This search looks for the biaxial strain in the (001) plane that brings the density of Hf3TiO8 (C222) to 7.21 g/cm³ within 0.01 g/cm³, using MACE 0.3.16 with MACE-MPA-0+D3(BJ). Calculations are possible at -1, 0, +1 and +2 %, and at no other settings.

Running at 0 % first, we obtain 7.33 g/cm³.

So far the value is too high, and stretching a crystal usually lowers its density. That points to +2 % as the next setting, and it gives 7.21 g/cm³. That is close enough to 7.21 g/cm³, and the search ends after two runs.